Goal: find the biaxial strain in the (11-20) plane at which the in-plane stress of MoP (WC type) is 5.389 GPa, give or take 1.000 GPa. The calculations are done with PBEsol in VASP 6.6.1. Only a fixed set of settings is available for runs, namely -2, -1, +1 and +2 %.

Starting at -2 %, we get -9.908 GPa.

Running -1 % next gives -4.936 GPa. The choice of side comes from the fact that more stretching needs more tensile stress, and the value before it was too low.

A linear estimate from the last two runs gives about +1.1 %. The nearest setting we can use is +1 %, and it gives 4.764 GPa.

With that, the result is inside the tolerance and no further runs are needed.